At which strain along [0001] under uniaxial stress does the mean nearest-neighbour distance of In2O3 (R-3c) reach 2.126 Å, to within 0.001 Å? Calculations with PBEsol in GPAW can answer that. The calculations can only be run at a fixed set of settings: -3, -1.5, 0, +1.5 and +3 %.

The search opens at +1.5 %, with a result of 2.132 Å. It is well established that stretching a crystal usually moves its atoms apart. Given that the current value is too high, 0 % is the natural next choice, and it yields 2.129 Å. Going by a straight line through the last two runs, the target should be near -1.5 %. The nearest setting, -1.5 %, produces 2.126 Å. Close enough: the search is complete.

For reference, the following table collects each run from the account above, in the order it was done.

```
strain (%)  mean nearest-neighbour distance (Å)
1.5                                       2.132
0                                         2.129
-1.5                                      2.126
```